The question is which share of Se replaced by S brings the lattice parameter b of As2Se3 (single layer) to 11.642 Å within 0.030 Å. I calculate this with PBE in Quantum ESPRESSO. The available settings are 0, 33.3, 50, 83.3 and 100 %, and I have no runs between them.

I start at 83.3 %, which gives 11.582 Å. That is too low, and from one run I cannot tell which way to go, so I make a second run at 50 %. It gives 11.729 Å. None of the available settings gives a result within the tolerance. The target of 11.642 Å sits between the values for 50 % and 83.3 %, which are neighbours. Of the two, 83.3 % is closer, at 11.582 Å. Drawing a straight line between them, I estimate the target at about 70 %.